Here we search 12 crystals of space group C2/m for a minimum direct gap of 3.223 eV, allowing 0.200 eV either way. Every calculation is an r2SCAN+D3(BJ)-ATM run in the unnamed plane-wave code, made for one candidate before moving on.

The mean atomic mass of each candidate is already known and is given in the table below.

```
candidate  mean atomic mass (u)
BaSnP2O8                  37.16
CuAsCl4                   46.71
W2SeS3                    90.47
AlGaO3                    28.94
CuSbCl4                   54.52
CaC2                      21.37
AlCl3                     33.33
Sc4AlN5                   27.68
Y2ScInN4                  49.20
CuBiCl4                   69.05
Nb2O5                     37.97
ZnCd2C3N6                 34.19
```

We are guided by earlier results for crystals of space group C2/m: within this group, a higher mean atomic mass mostly goes with a smaller minimum direct gap. Starting with CuBiCl4, the calculation gives 0.862 eV. Since the value is too low, we choose CuAsCl4, with a lower mean atomic mass of 46.71 u, and obtain 0.450 eV. Against expectation, CuAsCl4 moves us away from the target, so the mean atomic mass alone cannot guide the choice. We go on. Since the value is too low, we choose CaC2, with a lower mean atomic mass of 21.37 u, and obtain 3.087 eV. This is the crystal that meets the target of 3.223 eV, and we stop after three runs.